# Tuning the minimum optical phonon frequency of CoSi (P2_13) through the pressure

At which pressure does the minimum optical phonon frequency of CoSi (P2_13) reach 194.3 cm⁻¹, within 0.6 cm⁻¹? We answer this with PET-OMAD-S calculations in UPET. We can run calculations at 0, 1.5, 3 and 4.5 GPa, and at no other settings.

Our first run is at 0 GPa and gives 186.4 cm⁻¹. Next came 1.5 GPa, which gave 190.3 cm⁻¹. It was chosen because the first run, made at the outermost setting, had produced a value that was too low, leaving only the settings on one side. From a linear estimate based on the last two runs, the target lies at about 3.0 GPa. Running at 3 GPa, the nearest available setting, yields 194.1 cm⁻¹. This meets the tolerance, and the search ends here, having taken three runs in total.

The runs discussed so far are gathered below, listed in the sequence in which they were done.

```
pressure (GPa)	min. optical phonon at Γ (cm⁻¹)
0	186.4
1.5	190.3
3	194.1
```